Goal: find the thickness of a film with (010) faces at which the density of states near the Fermi level of TaNbP2 (Pmm2) reaches 0.42 states/eV per atom, within 0.02 states/eV per atom. Calculations with r2SCAN in GPAW are used to answer this. Of all possible settings, only 5, 8.3, 11.6 and 14.9 Å can be used in a run.

A first run is made at 14.9 Å and gives 0.35 states/eV per atom. Since the opening run already used the extreme setting and fell short, the search can only move one way from here. Running 11.6 Å next: 0.42 states/eV per atom. That is within tolerance, so the search stops here.